Among 9 films that contain aluminium, we look for one whose electron affinity equals 3.75 eV within 0.03 eV. CP2K 2026.2 calculates the electron affinity at the PBE+D4 level for one candidate at a time. These calculations use structures previously relaxed with PBE.

We already know the band gap of each candidate from earlier calculations, listed here.

```
candidate            crystal structure                     film  band gap (eV)
AlGa4P5(100)                      Imm2                    5.8 Å          0.551
Al5As3P2(11-20)                    R3m                    8.0 Å          1.274
Al8BiSbAs4P2(11-20)                  –   8 Å, Bi at the surface          0.934
Al4GaP5(11-20)                     R3m                    7.8 Å          1.439
AlHO2(110)                        Pnma                    4.1 Å          3.964
Al9SbAs2N6(100)                      –  10 Å, Sb at the surface          1.315
Al4SbAsP2(010)                      Cm                   10.1 Å          0.711
Al2CS(11-20)                      R-3m                    6.4 Å          0.473
Al2InAs2P(100)                    Imm2                    4.1 Å          1.933
```

Among films that contain aluminium, those with a larger band gap mostly have a smaller electron affinity, according to earlier results. We use this to choose the next candidate.

We start with Al9SbAs2N6(100), which gives 3.86 eV. To bring the value down, we pick a crystal with a larger band gap, Al2InAs2P(100) at 1.933 eV. It gives 3.74 eV. This crystal satisfies the target of 3.75 eV within the tolerance, and the search closes after two runs.